Goal: a mean nearest-neighbour distance of 2.3964 Å (within 0.0005 Å) for AlGa3AsP3 (Amm2), to be reached by adjusting the strain along [100] under uniaxial stress. All runs used PBE in VASP. Runs were possible only at -2.4, -1.2, 0, +1.2 and +2.4 %.

The series began at 0 %, with a result of 2.3933 Å. The value so far was too low. Since stretching a crystal usually moves its atoms apart, the next run used +2.4 %, on the side this pointed to, and gave 2.3963 Å. This result was close enough to the target of 2.3964 Å, within the tolerance, and the search was finished.